### Finding a crystal with a chosen formation energy among crystals that contain tantalum

Among 12 crystals that contain tantalum, the aim is to find one whose formation energy is -0.99 eV/atom, within 0.10 eV/atom. Each candidate is calculated in turn with PBEsol using VASP 6.6.1.

The table below gives the mean atomic mass of every candidate, which is known in advance.

| candidate | mean atomic mass (u) |
|---|---|
| TaNbAs2O8 (Pm) | 45.97 |
| Ta3Pd8Si (P-6m2) | 118.52 |
| Ta2Mo3C5 (P-6m2) | 70.98 |
| Ta2V3CN4 (I4/mmm) | 58.28 |
| TaIr6SiGe (P-6) | 159.44 |
| TaNiSi2 (Pmm2) | 73.95 |
| ZrTaPt2Te8 (P2/m) | 140.26 |
| TaAlO4 (I-4m2) | 45.32 |
| TaSnS4 (Cmmm) | 71.32 |
| TiTa2C3 (Cmcm) | 74.30 |
| TaAs (P6_3/mmc) | 127.94 |
| TiTaO4 (Pmma) | 48.80 |

Among crystals that contain tantalum, a higher mean atomic mass has mostly gone with a higher formation energy in earlier results, and the search uses this as a guide. The calculation for TaNiSi2, the first candidate, gives -0.36 eV/atom. That is too high, so a crystal with a lower mean atomic mass comes next: TaNbAs2O8, whose mean atomic mass is 45.97 u. It gives -2.02 eV/atom. On a straight line through the two latest results, the target corresponds to a mean atomic mass near 63.33 u. Next is Ta2V3CN4, the closest of those left at 58.28 u. It gives -1.02 eV/atom. With this result the target is met, and the search among the crystals is complete.